Sought here is the biaxial strain in the (001) plane that gives SiGe3 (P-4m2) a mean nearest-neighbour distance of 2.452 Å within 0.002 Å. The values come from Tersoff in LAMMPS. Sampling is restricted to 0, +1.2, +2.4 and +3.6 %, with nothing in between.

Starting at 0 % yields 2.416 Å. It is known that stretching a crystal usually moves its atoms apart. With the current value too low, that points to +2.4 %, and the run there gives 2.441 Å. A straight line through the last two runs reaches the target at about +3.5 %. The nearest available setting, +3.6 %, gives 2.453 Å. This falls within the tolerance, so the search for 2.452 Å ends with three runs.

For reference, every run from the steps above is collected here, in order.

```
strain (%)  mean nearest-neighbour distance (Å)
0                                         2.416
2.4                                       2.441
3.6                                       2.453
```